The question is which of 13 crystals that contain molybdenum has a formation energy of -0.648 eV/atom, within 0.030 eV/atom. The formation energy is calculated for one candidate at a time with PBE+D3(BJ) in GPAW 26.7.0. Known in advance, the mean atomic mass of the candidates is shown below.

```
candidate          mean atomic mass (u)
Mo2TeSeS2 (Pm)                       77
V2WMoS8 (Pmm2)                       53
W2Mo2Te5S3 (Pm)                     108
Ta2Mo2TeSe7 (Pm)                    103
MoSeS (Cm)                           69
V2MoSiO10 (P-4)                      28
TiMo3Te8 (Pm)                       113
WMoAs2I2 (Pm)                       114
ReMoTe2S2 (Pm)                      100
ReMo3S8 (P-6m2)                      61
TaMoS4 (P-3m1)                       68
WMoSe4 (Cc)                          99
ReWMo2Se8 (P-6m2)                    99
```

In earlier results for crystals that contain molybdenum, the formation energy is mostly higher where the mean atomic mass is higher. This is used to choose the next candidate.

1. A first calculation, for W2Mo2Te5S3, yields a formation energy of -0.445 eV/atom.
2. Too high. Next comes WMoSe4, whose mean atomic mass is lower, at 99 u, and its result is -0.623 eV/atom.

Its value matches the target of -0.648 eV/atom within the tolerance, so the search ends here.